The aim here is to find the biaxial strain in the (0001) plane that gives HfS2 (CdI2 type) an in-plane stress of 1.8 GPa within 0.4 GPa. All calculations were done with PET-OMat-S+D3(BJ) in UPET. Only -2, -1, +1 and +2 % can be used as settings.

At -1 %, the first calculation yields -1.8 GPa. I found the value to be too low. As more stretching needs more tensile stress, the next setting to try was +2 %, and it gave 3.2 GPa.

Drawing a straight line through the two most recent results puts the target at roughly +1.2 %. The nearest setting I can use is +1 %. It gives 1.6 GPa. This is within the tolerance of the target, so I stopped the search here.